# Finding the biaxial strain in the (0001) plane that sets the volume per atom of NbSiC2 (P3m1)

Which biaxial strain in the (0001) plane brings the volume per atom of NbSiC2 (P3m1) to 12.599 Å³ within 0.030 Å³? Runs with PET-OMat-S in UPET answer this. Calculations exist for -1.6, -0.8, 0, +0.8 and +1.6 % and for no other settings.

We start at 0 %. The result is 12.456 Å³. Because stretching a crystal usually gives it more volume, a result that is too low calls for a move toward +0.8 %. That run gives 12.592 Å³. This is within the tolerance, so the search ends.